This record addresses the following question: which of 10 crystals that contain mercury has an effective hole mass of 0.318 mₑ, within 0.010 mₑ? The effective hole mass is calculated for one candidate at a time with r2SCAN in the unnamed plane-wave code. The minimum direct gap of each candidate is known from earlier calculations and is listed below.

| candidate | structure | minimum direct gap (eV) |
|---|---|---|
| Zn2CdHgSe4 | R3m | 0.5 |
| HgPb3Se4 | R-3m | 0.7 |
| HgPb2SeS2 | P-3m1 | 0.9 |
| Zn3Hg2SeS4 | R3m | 0.7 |
| Be3HgTe2S2 | R3m | 1.2 |
| ZnHgSe2 | Cm | 0.4 |
| BaHgS2 | R-3m | 3.3 |
| MgZn2Hg2Te5 | I-4m2 | 0.7 |
| Mg5Hg2Te6Se | Imm2 | 1.7 |
| Cd2HgSeS2 | Cm | 0.7 |

In earlier results for crystals that contain mercury, the effective hole mass was mostly larger when the minimum direct gap was larger. This tendency is used to select among the candidates. Calculated first, HgPb2SeS2 has an effective hole mass of 0.533 mₑ. As the result exceeds the target, the next candidate should have a smaller minimum direct gap. ZnHgSe2, with 0.4 eV, yields 0.137 mₑ. This result is too low. A crystal with a larger minimum direct gap is therefore next. This is Zn3Hg2SeS4, with a minimum direct gap of 0.7 eV. It gives 0.320 mₑ. As the result falls within the tolerance, this crystal is the one the search was for.